**Selecting among crystals with the cubic perovskite structure that contain bromine by band gap**

The aim is to find, among 12 crystals with the cubic perovskite structure that contain bromine, one whose band gap equals 0.81 eV within 0.10 eV. Candidates are calculated one at a time with r2SCAN, using the unnamed code.

The following table lists the volume per atom of the candidates, taken from earlier calculations.

| candidate | volume per atom (Å³) |
|---|---|
| CsGeBr3 | 34.1 |
| RbSrBr3 | 42.0 |
| NaCaBr3 | 35.9 |
| BaNaBr3 | 49.1 |
| NaCdBr3 | 32.6 |
| NaMgBr3 | 29.3 |
| NaSrBr3 | 41.7 |
| KSrBr3 | 41.9 |
| TlCdBr3 | 32.6 |
| SrTlBr3 | 41.1 |
| BaTlBr3 | 48.3 |
| ZnTlBr3 | 28.1 |

The choice of candidates follows a trend from earlier results for crystals with the cubic perovskite structure that contain bromine: a larger volume per atom mostly comes with a larger band gap.

For BaNaBr3, the first candidate, the band gap comes out as 3.64 eV. This is above the target, so a crystal with a smaller volume per atom is next: CsGeBr3, with 34.1 Å³. It gives 0.71 eV. This crystal is therefore the one sought, found after two runs.